# MoS2 (P6_3/mmc): pressure required for a target maximum zone-centre phonon frequency without LO shift

The question is at which pressure the maximum zone-centre phonon frequency without LO shift of MoS2 (P6_3/mmc) reaches 489 cm⁻¹, within 1 cm⁻¹. Calculations with PBE+D3(BJ) in VASP answer it. Runs could be performed at 0, 2, 4 and 8 GPa and at no other settings.

A first calculation at 0 GPa gives 469 cm⁻¹. The value from the first run, made at an extreme setting, lies below the target. With the search thus confined to one side, 2 GPa follows and gives 475 cm⁻¹. A straight line through the last two runs reaches the target at about 6.7 GPa. The nearest available setting, 8 GPa, gives 489 cm⁻¹. The search thus ends after three runs, the target of 489 cm⁻¹ being met within the tolerance.